**Search for a target shear modulus among crystals of space group P2_1**

Which of 13 crystals of space group P2_1 has a shear modulus of 46.2 GPa, within 3.0 GPa? The shear modulus is calculated for one candidate at a time with PET-OMAD-S in UPET.

From earlier calculations, the candidates have the following volumes per atom.

```
candidate  volume per atom (Å³)
Cu3PS4                    17.32
WMoGe2                    15.15
RuMoGe2                   14.56
Mg2SiGeN4                 11.21
WMoO6                     13.70
Pd2TeSe2S                 22.82
TiPtSiGe                  15.67
GaInSeS                   22.63
Ru2SiGe                   13.46
GaRu2P                    13.48
Ca2YInTe5                 31.03
CdAgIrSn                  18.25
GeSn                      24.89
```

Earlier results for crystals of space group P2_1 show that those with a larger volume per atom mostly have a lower shear modulus, which guides the choice of candidates. The first calculation, of GeSn, yields 24.3 GPa. Since the value is too low, GaInSeS follows, with its smaller volume per atom of 22.63 Å³. The result is 19.9 GPa. Against the rule of thumb, GaInSeS lies further from the target, a sign that volume per atom is not all that counts. To raise the result, CdAgIrSn, with a smaller volume per atom of 18.25 Å³, is calculated next: 28.3 GPa. To raise the result, WMoGe2, with a smaller volume per atom of 15.15 Å³, is calculated next: 107.7 GPa. The last two results, joined by a straight line, point to a volume per atom near 17.55 Å³. Among those left, Cu3PS4 at 17.32 Å³ is closest, and it gives 22.2 GPa. A straight line through the last two results puts the target at a volume per atom of about 16.71 Å³. Of those left, TiPtSiGe comes nearest (15.67 Å³) and gives 46.6 GPa. This meets the target of 46.2 GPa within the tolerance, so the crystal is the one looked for.